The task is to find, among 11 films with (111) faces, one with a work function of 5.287 eV, within 0.050 eV. Candidates are calculated one by one with r2SCAN in VASP.

The mean nearest-neighbour distance of every candidate has been calculated before. These values appear in the table.

```
candidate   crystal structure    film  mean nearest-neighbour distance (Å)
TaRu3(111)         Cu3Au type   6.7 Å                               2.6648
Sr(111)                   bcc   8.1 Å                               4.0468
Rh(111)                   fcc   8.8 Å                               2.6606
Al(111)                   fcc  11.7 Å                               2.8210
IrSi2(111)           fluorite   6.6 Å                               2.4052
TiAl3(111)         Cu3Au type   9.1 Å                               2.7257
CdPt3(111)         Cu3Au type   9.2 Å                               2.7826
Ni3Sn(111)         Cu3Au type   4.2 Å                               2.4701
Pd3Sn(111)         Cu3Au type  11.5 Å                               2.8037
Pd(111)                   fcc   8.9 Å                               2.7601
CoSi2(111)           fluorite   9.2 Å                               2.2850
```

Earlier work on films with (111) faces links mean nearest-neighbour distance to work function. A larger mean nearest-neighbour distance mostly comes with a smaller work function. The choice of candidates follows this.

The first candidate is CdPt3(111). Its work function comes out at 5.009 eV. The result is below the target, so we pick a crystal with a smaller mean nearest-neighbour distance. This is Rh(111), with 2.6606 Å. It yields 5.161 eV. By a linear estimate, the target corresponds to a mean nearest-neighbour distance of about 2.5595 Å. Among those left, Ni3Sn(111) (2.4701 Å) is closest. The calculation gives 4.693 eV. The result for Ni3Sn(111) moved away from the target, against the rule of thumb. So the mean nearest-neighbour distance is not all that counts. The search continues. Since the result is too low, the next choice is CoSi2(111), with a smaller mean nearest-neighbour distance of 2.2850 Å. The calculation gives 5.319 eV. Its result meets the target of 5.287 eV. This crystal is the answer.